**Finding the biaxial strain in the (001) plane that gives Ba2HfTiO6 (P4/mmm) the volume per atom we want**

You wanted to know at which biaxial strain in the (001) plane Ba2HfTiO6 (P4/mmm) has a volume per atom of 13.602 Å³, to within 0.030 Å³. I ran HISS in the unnamed plane-wave code at several settings to find out. Only -1.5, -0.75, 0, +0.75 and +1.5 % are available as settings for these runs.

At 0 %, the first result was 13.472 Å³. With the current value too low, and given that stretching a crystal usually gives it more volume, the sensible next step was +1.5 %. It produced 13.761 Å³.

A straight line through the last two runs reaches the target at about +0.67 %. The nearest setting available is +0.75 %, which gave 13.615 Å³. With that, the target of 13.602 Å³ is met within the tolerance, and the search is done.